Picking out one of the crystals of three elements by its volume per atom

Our goal is a volume per atom of 31.0 Å³, within 0.8 Å³, among 13 crystals of three elements. We compute the volume per atom of one candidate after another with HSE06 in VASP. We already know the mean atomic mass of every candidate, as the table shows.

| candidate | structure | mean atomic mass (u) |
|---|---|---|
| Li3BiO4 | I-43m | 36.72 |
| Al3InP4 | Pmm2 | 39.96 |
| Ga2GeS | I-42d | 61.03 |
| In2BiP | P-4m2 | 117.40 |
| Ca3SnSe4 | Pm-3m | 69.35 |
| NbRuBi | half-Heusler | 134.32 |
| TiPtSi | Pnma | 90.34 |
| MgSc2O4 | R3m | 25.46 |
| Sc2SeC | R3m | 45.22 |
| NaInSe2 | I-42d | 73.94 |
| MgCdTe2 | P-4m2 | 97.98 |
| ScGaO3 | R3c | 32.54 |
| GaAlN2 | P3m1 | 31.18 |

Earlier results on crystals of three elements point to a trend: where the mean atomic mass is higher, the volume per atom is mostly larger. This trend guides the choice.

We begin the search with Al3InP4 and obtain 21.6 Å³.

We need a higher value, so we choose NaInSe2, with a higher mean atomic mass of 73.94 u. Its result is 30.8 Å³.

So this is the crystal we want. The search takes two runs in total.